This search looks for the shear strain between [1-100] and [0001] at which the Sommerfeld coefficient of Co (hcp) comes to 12.794 mJ/(K²·mol of atoms), to within 0.010 mJ/(K²·mol of atoms). PBEsol+DMFT calculations, run in w2dynamics. These calculations start from structures relaxed with PBEsol. The DMFT results are for the paramagnetic state at 600 K. Only 0, +1.5, +3 and +4.5 % are open for calculation.

At 0 % the result is 13.039 mJ/(K²·mol of atoms). Too high on the first run, which already used an extreme setting. The search can only continue on the opposite side. +1.5 % gives 12.955 mJ/(K²·mol of atoms). The last two runs put the target at about +4.4 % on a straight line. The closest setting, +4.5 %, gives 12.788 mJ/(K²·mol of atoms). This result is close enough to 12.794 mJ/(K²·mol of atoms), and the search ends.